The goal is to find the biaxial strain in the (100) plane at which the effective hole mass of La4Y2O9 (C2/m) comes to 1.75 mₑ, give or take 0.02 mₑ. The tool for this is r2SCAN, run in VASP 6.6.1. The calculations could be run only at -2.25, -1.5, -0.75 and 0 %.

At -1.5 %, the first calculation yields 1.58 mₑ. Too low, then. One point alone does not reveal the direction, so the next run is at -0.75 %. It returns 1.76 mₑ. The value falls within the tolerance. With two runs, the search is complete.